Calculations with PBEsol, run in VASP 6.6.1, can tell us at which share of Se replaced by S the mean nearest-neighbour distance of CdSe (zinc blende) comes to 2.5395 Å, within a tolerance of 0.0060 Å. It helps to keep in mind that the calculations cover just 0, 25, 50, 75 and 100 %, and nothing beyond these settings.

The first run, at 100 %, gives 2.5257 Å. The first run already used a setting at one end of the available range, and its result came out too low. That leaves only settings on one side to try, so the next run uses 75 %. It gives 2.5436 Å.

That result lies within the tolerance, and the search ends here, after two runs. Interpolated between the runs, the point of exactly 2.5395 Å lies near 80.7 %.